This protocol describes a search for the biaxial strain in the (0001) plane at which the effective hole mass of ZnSiN2 (R3m) equals 0.523 mₑ within 0.005 mₑ. All runs use PBE+D3(BJ) in Quantum ESPRESSO 7.5. Keep in mind that calculations are possible at -1.5, -0.75, 0, +0.75 and +1.5 % and at no other settings.

The starting point is 0 %, with a result of 0.588 mₑ. The result lies above the target. Since one run gives no direction, we probe at -0.75 % and get 0.610 mₑ. From a linear estimate through the two most recent runs, the target should lie at about +2.22 %. The next run is at +1.5 %, the nearest available setting, and gives 0.525 mₑ. That is close enough to the target, and no further run is needed.